## A search among oxygen vacancies for a given defect formation energy

Among 16 oxygen vacancies, one with a defect formation energy of 3.8 eV, within 0.2 eV, is sought. Candidates are calculated one at a time with MACE-MPA-0+D3(BJ) in MACE 0.3.16. The maximum shift of a host atom of each candidate, known from earlier calculations, is listed below.

```
candidate   crystal structure                                               defect  max. shift of a host atom (Å)
InCu7O4                  C2/m            O vacancy (3-fold site), cell of 23 atoms                            0.5
Si2GeSnO8                Cmmm  O vacancy (next to 1 Ge and 2 Si), cell of 23 atoms                            0.8
LuAl3O6                    Cm            O vacancy (site 3 of 6), cell of 29 atoms                            0.3
ZrTi2Pb3O9               Pmm2            O vacancy (site 2 of 6), cell of 29 atoms                            0.5
YTaO4                    P2/c            O vacancy (3-fold site), cell of 23 atoms                            0.1
MgZn3O4                  P3m1            O vacancy (site 1 of 4), cell of 31 atoms                            0.2
Ti3GeO8                  P2/m            O vacancy (site 4 of 4), cell of 47 atoms                            0.3
Zn3CdO4                  P3m1            O vacancy (site 3 of 4), cell of 31 atoms                            0.4
KPH2SO3                    Cm            O vacancy (next to 1 H), cell of 31 atoms                            1.0
MgSn3O4                  I4mm                          O vacancy, cell of 31 atoms                            0.4
Ta2NbSbO10                 Cm            O vacancy (site 1 of 8), cell of 27 atoms                            0.5
Ba2TiSnO6                Amm2  O vacancy (next to 1 Sn and 1 Ti), cell of 29 atoms                            0.3
SnSiO4                   Cmmm            O vacancy (4-fold site), cell of 23 atoms                            0.9
BaP2H4O4                 Ccce                          O vacancy, cell of 43 atoms                            0.3
ZrHf3O8                 I-42m  O vacancy (next to 1 Hf and 1 Zr), cell of 23 atoms                            0.2
ZrTiPb2O6                Pmm2  O vacancy (next to 1 Ti and 1 Zr), cell of 29 atoms                            0.5
```

In oxygen vacancies, as earlier results show, the defect formation energy mostly falls as the maximum shift of a host atom rises, being lower where the maximum shift of a host atom is larger, and the choice follows this.

First, the O vacancy in MgSn3O4 is calculated, giving 4.1 eV. Since the result lies above the target, the next candidate should have a larger maximum shift of a host atom. The choice is the O vacancy in ZrTi2Pb3O9 (0.5 Å), giving 4.9 eV. The rule of thumb fails for the O vacancy in ZrTi2Pb3O9, whose result moved away from the target, so more than the maximum shift of a host atom is at work. The search goes on. Since the result is too high, the O vacancy in Si2GeSnO8 is taken next, with its larger maximum shift of a host atom of 0.8 Å. It gives 4.6 eV. Too high. Moving to a larger maximum shift of a host atom, the next candidate is the O vacancy in SnSiO4 (0.9 Å), which gives 3.9 eV. This crystal matches the target, and the search ends here.